Goal: find the share of Na replaced by Li at which Na3Sb (P6_3/mmc) has a volume per atom of 28.7 Å³ within 0.5 Å³, using PET-OMAD-S calculations in UPET. At settings other than 0, 33.3, 50, 83.3 and 100 %, no runs can be done.

First run: 33.3 %, giving 25.8 Å³. With the value below target and no direction yet known, a run at 50 % follows and yields 24.4 Å³. Wrong direction. Turning to the other side, a run at 0 % gives 28.9 Å³. This falls within the tolerance, so the search for 28.7 Å³ ends with three runs.